Calculations with r2SCAN+D3(BJ) in the unnamed plane-wave code were made one candidate at a time to find which of 9 crystals that contain bismuth had a maximum zone-centre phonon frequency without LO shift of 653.8 cm⁻¹, with a tolerance of 20.0 cm⁻¹. For each candidate, the volume per atom was available from previous calculations, as the table shows.

| candidate | structure | volume per atom (Å³) |
|---|---|---|
| BiSbTe3 | P2/m | 33.916 |
| BaBiAsO6 | P312 | 15.339 |
| MgCuBi | half-Heusler | 20.931 |
| CaBiAsO6 | P312 | 12.934 |
| AlInBiAs | R3m | 29.772 |
| BiBrO | Pnma | 21.832 |
| BiTeBr | P6_3mc | 35.256 |
| Ca3Ag3Bi2P | P-6 | 23.533 |
| BiTeI | P3m1 | 38.598 |

Among crystals that contain bismuth, a larger volume per atom had mostly gone with a lower maximum zone-centre phonon frequency without LO shift in earlier results. The choice of candidates followed this trend.

1. Starting with MgCuBi, the calculation gave 200.7 cm⁻¹.
2. As the value was below the target, CaBiAsO6 was calculated next, having a smaller volume per atom, 12.934 Å³. It gave 669.9 cm⁻¹.

This result met the target of 653.8 cm⁻¹ within the tolerance, so the crystal sought had been identified after two runs.